### Searching among crystals of space group P4_2/mnm for a given minimum direct gap

Among 12 crystals of space group P4_2/mnm, one with a minimum direct gap of 1.01 eV, within 0.20 eV, is sought. Candidates are calculated one at a time with HSE06 in VASP. These calculations use structures previously relaxed with r2SCAN.

The candidates and their known mean atomic mass are as follows:

```json
[
  {"candidate": "Ta2ZnO6", "mean atomic mass (u)": 58.14},
  {"candidate": "In3Ru", "mean atomic mass (u)": 111.38},
  {"candidate": "GaN", "mean atomic mass (u)": 41.87},
  {"candidate": "ZnO", "mean atomic mass (u)": 40.69},
  {"candidate": "BeO", "mean atomic mass (u)": 12.51},
  {"candidate": "MgSe", "mean atomic mass (u)": 51.64},
  {"candidate": "In3Fe", "mean atomic mass (u)": 100.08},
  {"candidate": "HgS", "mean atomic mass (u)": 116.33},
  {"candidate": "MgTe", "mean atomic mass (u)": 75.95},
  {"candidate": "ZnSe", "mean atomic mass (u)": 72.18},
  {"candidate": "NiF2", "mean atomic mass (u)": 32.23},
  {"candidate": "HfO2", "mean atomic mass (u)": 70.16}
]
```

Among crystals of space group P4_2/mnm, a higher mean atomic mass mostly goes with lower values of minimum direct gap, according to earlier results. The search uses this.

The first candidate is MgSe, with a minimum direct gap of 3.62 eV. The value is too high, so MgTe is tried next for its higher mean atomic mass of 75.95 u. It gives 3.25 eV. This is more than the target, which points toward a higher mean atomic mass. In3Fe, with 100.08 u, gives 0.87 eV. That meets the target of 1.01 eV, and the search stops after three runs.